### A target maximum zone-centre phonon frequency without LO shift among crystals that contain chlorine

Below, 11 crystals that contain chlorine are examined one at a time until one has a maximum zone-centre phonon frequency without LO shift within 20 cm⁻¹ of 219 cm⁻¹. Each maximum zone-centre phonon frequency without LO shift is calculated with SevenNet-l3i5 in SevenNet. Earlier calculations give the volume per atom for every candidate, as shown in the following table.

| candidate | structure | volume per atom (Å³) |
|---|---|---|
| Cs2RbCl3 | I4/mmm | 42.51 |
| CdPtCl6 | R-3 | 23.46 |
| Sr2SbCl | P4/mmm | 34.74 |
| LiNiClO6 | P312 | 10.37 |
| Li2AuCl3 | P-3m1 | 18.86 |
| Y4SbClO4 | C2/m | 19.11 |
| K5Br4Cl | I4/mmm | 36.85 |
| Y4PClO4 | C2/m | 17.54 |
| TaBiN2Cl2 | Cmmm | 18.84 |
| Y4AsClO4 | C2/m | 18.22 |
| Ba2ClOF | Cmme | 27.00 |

The choice is guided by what earlier results show for crystals that contain chlorine: where the volume per atom is larger, the maximum zone-centre phonon frequency without LO shift is mostly lower. For the first candidate, Ba2ClOF, the maximum zone-centre phonon frequency without LO shift comes out as 431 cm⁻¹. The result lies above the target, so the search moves to a larger volume per atom. K5Br4Cl, at 36.85 Å³, gives 148 cm⁻¹. A straight line through the two latest results meets the target at a volume per atom of about 34.38 Å³, so the next candidate is Sr2SbCl, at 34.74 Å³. It yields 185 cm⁻¹. No candidate was found. Going by the results collected and the rule used to choose candidates, a crystal that meets the target would have a volume per atom between 27.00 Å³ and 34.74 Å³. None of the candidates still untried falls there. The best result, 185 cm⁻¹, belongs to Sr2SbCl.